**Picking a crystal by its density of states near the Fermi level from crystals that contain molybdenum**

We search 10 crystals that contain molybdenum for one with a density of states near the Fermi level of 0.449 states/eV per atom, allowing 0.020 states/eV per atom either way. Each candidate is calculated on its own, with rev-vdW-DF2 in VASP. A different method, PBE, was used earlier to relax the crystal structures.

Here is the mean atomic mass of each candidate, which is already known:

| candidate | mean atomic mass (u) |
|---|---|
| GaMo6P (Pm-3) | 84.5 |
| AuIrMo6 (Pm-3) | 120.6 |
| Co3Pt2Mo5 (P4/mmm) | 104.7 |
| TaRe2Mo (P2/m) | 162.3 |
| GaMo6Sb (Pm-3) | 95.9 |
| NbMoN2 (P-3m1) | 54.2 |
| GaMo6As (Pm-3) | 90.0 |
| GaMo6Bi (Pm-3) | 106.8 |
| NbMo2Si6 (C222) | 50.4 |
| W2MoSi3Ge3 (Cm) | 85.1 |

For crystals that contain molybdenum, a higher mean atomic mass mostly goes with a higher density of states near the Fermi level, as earlier results show. That helps us decide which candidate to try.

We begin with Co3Pt2Mo5, and the result is 0.699 states/eV per atom.

We are above the target, which points to a lower mean atomic mass. The next candidate is W2MoSi3Ge3, with a mean atomic mass of 85.1 u, and it gives 0.151 states/eV per atom.

A straight line through the last two results puts the target at a mean atomic mass of about 95.8 u. Of the crystals left, GaMo6Sb comes nearest, with 95.9 u, and it gives 0.515 states/eV per atom.

A linear estimate based on the last two results points to a mean atomic mass of about 93.9 u. We pick GaMo6As, whose mean atomic mass of 90.0 u is nearest among the remaining crystals, and get 0.468 states/eV per atom.

This crystal meets the target of 0.449 states/eV per atom, so no more candidates need to be checked. In total the search took four runs.